## Maximum zone-centre phonon frequency without LO shift of SiGe (wurtzite) as a function of strain along [1-100] under uniaxial stress

To locate the strain along [1-100] under uniaxial stress that brings the maximum zone-centre phonon frequency without LO shift of SiGe (wurtzite) to 330.34 cm⁻¹ (tolerance 0.80 cm⁻¹), we carried out a series of GFN1-xTB calculations with tblite 0.8.0. Calculations are available only at the following settings: -2, -1, 0, +1 and +2 %.

The first run, at 0 %, gives 332.90 cm⁻¹. As the result lies above the target and a single run does not indicate which way to proceed, we tried +1 %, which gives 330.52 cm⁻¹. The tolerance is thus satisfied, and the search terminates after two runs.